I looked for the pressure at which the volume per atom of NaN3 (R-3m) comes to 13.81 Å³, within 0.10 Å³, using PET-OMAD-S in UPET. The available settings for runs are 0, 1.5, 3 and 6 GPa, and no others.

At 3 GPa, the first run gives 13.13 Å³. The value so far is too low. Since pressure lowers the volume per atom, the next run was 1.5 GPa, which gave 13.81 Å³. The result is within the tolerance. The search is finished after two runs.